My aim was to find a crystal among 10 crystals of space group Imm2 with a volume per atom of 12.754 Å³, allowing a deviation of 0.900 Å³. Each candidate was calculated separately with PBEsol in CP2K. Since the mean atomic mass was already available for all candidates, I collected it in this table.

\begin{tabular}{lr}
\hline
candidate & mean atomic mass (u) \\
\hline
TaNbAs2 & 105.9 \\
PtSnSe2S2 & 89.3 \\
SrCaNb2O6 & 41.0 \\
ZrHfTi2O8 & 41.1 \\
TaNbAsP & 94.9 \\
KLiGe2 & 47.8 \\
Cd3Te2Se & 111.9 \\
SrCaTa2O6 & 58.6 \\
LaScAl2O6 & 33.4 \\
AlIn2As2P & 72.9 \\
\hline
\end{tabular}

I chose the next candidate based on earlier results for crystals of space group Imm2, where a higher mean atomic mass usually comes with a larger volume per atom. The first candidate I calculated was AlIn2As2P, and its volume per atom came out as 25.806 Å³. To bring the result down, I went to LaScAl2O6, which has a lower mean atomic mass (33.4 u). Its result was 10.333 Å³. A linear estimate from the last two results pointed to a mean atomic mass of about 39.6 u. I picked SrCaNb2O6, with 41.0 u, as the closest remaining crystal and obtained 12.765 Å³. So this is the crystal I was searching for, and I stopped at this point.